The task is to find the strain along [0001] under uniaxial stress at which the uniaxial stress of AlGa6As5P2 (R3m) reaches −1.909 GPa, within 0.200 GPa. This is determined by calculations with GFN1-xTB in tblite. Permitted settings for the runs: -2, -1, +1 and +2 %.

The first run, at +2 %, gives 1.974 GPa. More stretching needs more tensile stress, and the value so far is too high. The next run accordingly uses −1 % and yields −0.988 GPa. The linear estimate is −1.9 %. The next run is therefore at −2 %, and it gives −2.031 GPa. The result is within the tolerance, so no further runs are needed. Total: three runs.

The following table lists all runs in chronological order.

```
strain (%)  uniaxial stress (GPa)
2                           1.974
−1                         −0.988
−2                         −2.031
```